Calculations with PET-OMAD-S in UPET 0.3.1 are used, one candidate at a time, to find which of 12 crystals that contain sodium reaches a minimum optical phonon frequency of 30.9 cm⁻¹, allowing 3.0 cm⁻¹.

The mean atomic mass of every candidate is already known and is listed below.

```
candidate            mean atomic mass (u)
NaLuC4 (Cm)                         41.00
NaZnSb (P4/nmm)                     70.04
NaNbSe2 (P6_3/mmc)                  68.46
NaLiC2 (C2)                         13.49
NaLaS2 (R-3m)                       56.51
KNaPdH4 (I-4m2)                     24.65
Na2MgSnSe4 (C2/m)                   63.11
NaBe2Ge2 (P4/nmm)                   37.25
Na4AlAgSn2 (C2/m)                   58.03
NaMoSO (R3m)                        41.75
NaLiSc2S4 (P4/mmm)                  31.01
NaAg2 (cubic Laves)                 79.58
```

Among crystals that contain sodium, a higher mean atomic mass has generally gone together with a lower minimum optical phonon frequency in earlier results, which helps to decide which candidate to try. The crystal NaLaS2 comes first, and its minimum optical phonon frequency turns out to be 96.0 cm⁻¹. As the result is too high, the search moves to a higher mean atomic mass and takes NaZnSb (70.04 u), which comes out at 31.1 cm⁻¹. This result lies within the tolerance, and the crystal is the one sought.